We ask at which biaxial strain in the (111) plane the in-plane stress of MgO (rock salt) reaches -6.584 GPa, within 0.600 GPa, and answer this with PBE calculations in VASP. Runs are available at -1.6, -0.8, +0.8 and +1.6 % and at no other settings.

Our first calculation was done at -0.8 %. It yields -3.155 GPa. The value so far is too high. Since more stretching needs more tensile stress, the next run moved to -1.6 %, which gave -6.523 GPa. The result falls within the tolerance, so this setting is the one we keep.